## Locating the biaxial strain in the (001) plane that yields a desired density for HfCoWSi2 (I-4m2)

At which biaxial strain in the (001) plane does the density of HfCoWSi2 (I-4m2) reach 10.907 g/cm³, within 0.020 g/cm³? We answer this with PBEsol calculations in VASP 6.6.1. Runs can be carried out only at -1.5, 0, +1.5 and +3 %, with no intermediate settings.

Starting from 0 %, the calculation gives 10.745 g/cm³.

The value obtained so far is too low. It is known that stretching a crystal usually lowers its density, so the search moves to -1.5 % and obtains 10.898 g/cm³.

No further adjustment is required, as this result meets the tolerance.